At which biaxial strain in the (0001) plane does the mean nearest-neighbour distance of Ba2TaBiO6 (R-3) come to 2.175 Å, within a tolerance of 0.002 Å? Calculations with PET-MAD-S 1.6, carried out in UPET, are used to answer this. Runs were possible at -2, -1, 0, +1 and +2 % only, and the discussion below is confined to these settings.

As a starting point, the calculation at -2 % gives 2.158 Å. At -1 %, the calculation gives 2.166 Å. This setting was selected because the preceding value was too low and because stretching a crystal usually moves its atoms apart.

The straight line defined by the last two results crosses the target at roughly +0.1 %. The run at 0 %, the nearest setting, gives 2.175 Å. The deviation from the target is within the tolerance. The search is accordingly complete after three runs.